**Adjustment of biaxial strain in the (0001) plane for a prescribed density of Zn5TeSeS3 (R3m)**

The biaxial strain in the (0001) plane at which the density of Zn5TeSeS3 (R3m) comes to 4.86 g/cm³, within 0.01 g/cm³, is sought. Calculations were performed with PBE in VASP. No settings other than -3.6, -2.4, -1.2 and 0 % were considered in the calculations.

First, a run at 0 % is performed, giving 4.62 g/cm³.
The next run used -2.4 %, which gave 4.78 g/cm³. This setting was chosen on the side indicated by physics, since stretching a crystal usually lowers its density and the preceding value was too low.
By a linear estimate from the last two runs, the target lies at about -3.6 %. The run is made at the nearest available setting, -3.6 %, and gives 4.86 g/cm³.
This value lies within the tolerance, so the search was concluded after three runs.